Which of 9 single layers had an electron affinity of 4.771 eV, within 0.050 eV? We calculated one candidate after another with LDA in VASP. Structural relaxation had been done separately, with r2SCAN.

From earlier calculations, the candidates had the following values of band gap:

| candidate | band gap (eV) |
|---|---|
| GaIn5Te6 | 1.25 |
| CdMoTeO6 | 3.25 |
| CuF2 | 0.43 |
| Bi2Sb2Te4SeS | 0.64 |
| Hf2Se3S | 0.58 |
| BiSbTe2Se | 0.61 |
| WTeSe | 1.26 |
| MoTeSe | 1.23 |
| WTe2 | 1.01 |

Among single layers, earlier results had shown that the electron affinity was mostly smaller where the band gap was larger. We used this to pick candidates.

1. The first candidate was Hf2Se3S, with an electron affinity of 5.294 eV.
2. To bring the value down, we picked WTe2, with a larger band gap of 1.01 eV, and obtained 4.019 eV.
3. Following a straight line through the last two points to a band gap of about 0.76 eV, we chose Bi2Sb2Te4SeS (0.64 eV). The result was 4.787 eV.

This was the crystal being looked for, and the search ended there.